**Selecting crystals that contain zinc by effective hole mass**

The effective hole mass of 12 crystals that contain zinc is calculated one by one with PBEsol in VASP until one comes to 1.04 mₑ within 0.03 mₑ.

Known minimum direct gap of the candidates, from earlier calculations:

```
candidate    structure  minimum direct gap (eV)
Zn3PbTe2Se2         Pm                     1.09
ZnCd5SeS5           Cm                     0.99
Zn2Pb2TeSe3         Pm                     0.94
CsZnP            P-6m2                     0.85
Zn3Te2Se         I-4m2                     1.02
Na2ZnBr4          Pnma                     3.75
Zn4CdSe3S2       I-4m2                     1.19
Zn5Te2Se3         Imm2                     0.77
Zn6TeSe3S2          Pm                     0.90
Zn7HgTe8            Pm                     0.79
MgZnSe2         Pmc2_1                     1.81
TiZnN2           I-42d                     2.50
```

Among crystals that contain zinc, a larger minimum direct gap has mostly gone with a larger effective hole mass in earlier results. The choice of the next candidate relies on this, within crystals that contain zinc only.

A first calculation for Zn5Te2Se3 yields 0.38 mₑ.

Below target, so a larger minimum direct gap is needed. TiZnN2, at 2.50 eV, gives 0.93 mₑ.

This is too low, so a crystal with a larger minimum direct gap is next: Na2ZnBr4, with 3.75 eV. It gives 1.06 mₑ.

This matches the target of 1.04 mₑ within the tolerance, so the crystal is the one looked for.